For AlGaIn2S6 (P-6m2), the pressure was sought at which the calculated lattice parameter c equals 15.4085 Å within 0.0050 Å. All runs used PET-MAD-S 1.6 in UPET. At 0, 0.5, 1 and 1.5 GPa, and at no other setting, runs could be performed.

At 0.5 GPa, the initial value is 15.4403 Å.

So far the result is too high, and pressure usually shortens the lattice parameters. The search therefore moves to 1 GPa, where the value is 15.4102 Å.

The result meets the target of 15.4085 Å within the tolerance, which ends the search.